## Selecting a crystal from crystals that contain tellurium by its longitudinal speed of sound

The aim of this numerical experiment is to find, among 11 crystals that contain tellurium, one whose longitudinal speed of sound is 2.88 km/s within 0.07 km/s. The longitudinal speed of sound is calculated with SevenNet-0 in SevenNet, one candidate at a time. For every candidate the mean atomic mass is known in advance, and it is given in the table below.

| candidate | structure | mean atomic mass (u) |
|---|---|---|
| Lu5Sc3Te | P-62m | 126.37 |
| Zn3TeSeS | P3m1 | 72.46 |
| Ca4Te3Se | Pm-3m | 77.76 |
| Hf2Te2SeS | C2/m | 120.54 |
| Zn2AlCuTe4 | Aem2 | 91.46 |
| Mg6TeSe5 | P3m1 | 55.69 |
| Au2HgSiTe3S | Cm | 129.68 |
| Zn4TeSe3 | P3m1 | 78.25 |
| ZnCd6Hg3Te8Se2 | C2 | 126.02 |
| Ag2Te | Cmce | 114.45 |
| Mn2HgTe2Se | P3m1 | 107.44 |

Since earlier results for crystals that contain tellurium show a lower longitudinal speed of sound mostly accompanying a higher mean atomic mass, this relation serves as a guide in the search.

1. The first candidate is Zn4TeSe3, for which the longitudinal speed of sound comes out as 3.85 km/s.
2. This is too high, so the next candidate should have a higher mean atomic mass. We choose Ag2Te, whose mean atomic mass is 114.45 u, and obtain 2.84 km/s.

Since the value falls inside the tolerance, the search ends here with this crystal as the one sought.